### Setting the in-plane stress of AlGaO3 (Cm) through the biaxial strain in the (001) plane

For AlGaO3 (Cm), we look for the biaxial strain in the (001) plane giving an in-plane stress of −2.439 GPa, accepting results within 0.600 GPa. The calculations use PBE in VASP 6.6.1. The permitted settings are fixed at -1.6, -0.8, +0.8 and +1.6 %, and no other values can be requested.

We start at −1.6 %, which gives −5.547 GPa.

Because more stretching needs more tensile stress and the current value is too low, the workflow selects +0.8 % as the next setting. It returns 2.756 GPa.

The last two runs, joined by a straight line, point to about −0.70 %. Running at the nearest available setting, −0.8 %, gives −2.790 GPa.

This lies within the tolerance, so the search ends.